Aim: find the biaxial strain in the (0001) plane at which MnFeCo3Ni3 (R-3m) has a mean nearest-neighbour distance of 2.447 Å, within 0.003 Å. The runs use PBEsol in GPAW. The set-up allows -1.5, -0.75, 0, +0.75 and +1.5 % only, so any answer has to come from one of these.

Starting at 0 %, the result is 2.463 Å. Current result too high. Physically, stretching a crystal usually moves its atoms apart. That points towards -1.5 %, which returns 2.426 Å.

Drawing a straight line through the last two points puts the target near -0.65 %. We run the nearest available setting, -0.75 %, and get 2.445 Å. That is near enough to 2.447 Å. Search finished after three runs.